Using PBEsol in VASP 6.6.1, we calculate the in-plane stress of W3MoO12 (P4mm) at several settings of the biaxial strain in the (001) plane, looking for the one that gives 8.8 GPa within 0.9 GPa. Runs are available at -2, -1, +1 and +2 % and at no other settings.

Starting at +1 %, the calculation returns 4.6 GPa. Our current value is too low. Because more stretching needs more tensile stress, the next run uses +2 %, and the result is 9.1 GPa. This result is close enough to the target, so the search stops after two runs. If we interpolate between our runs, the setting that gives exactly 8.8 GPa is about +1.93 %.